Finding a crystal with a given shear modulus among crystals that contain silicon

Which of 10 crystals that contain silicon has a shear modulus of 17 GPa, within 4 GPa? Calculations in UPET with PET-OMat-S answer this, one candidate after another. The following table lists the volume per atom of the candidates. Each value is taken from earlier calculations.

| candidate | structure | volume per atom (Å³) |
|---|---|---|
| Cr3Si4As2 | C222 | 13.0 |
| TiMoSi | P-62m | 15.2 |
| PdPtSi2 | Cc | 15.2 |
| WMoSi4 | P2_1/m | 13.6 |
| NbW2Si5Sn | Cm | 15.1 |
| Mg3ZnSi4N8 | P1 | 10.8 |
| CdAg2SiSe2S2 | C2 | 24.5 |
| ZrHf2PdSi4 | Pm | 17.0 |
| Mg3CdSi2Ge2N8 | P1 | 11.8 |
| MgZn7Si4 | P-43m | 17.7 |

For crystals that contain silicon, earlier results link volume per atom and shear modulus. When the volume per atom is larger, the shear modulus is mostly lower. This guides the search.

ZrHf2PdSi4 is the first candidate. It gives a shear modulus of 50 GPa. This is above the target. A larger volume per atom should help. MgZn7Si4 has a volume per atom of 17.7 Å³, and its result is 20 GPa. The value meets the target of 17 GPa. The search ends with this crystal.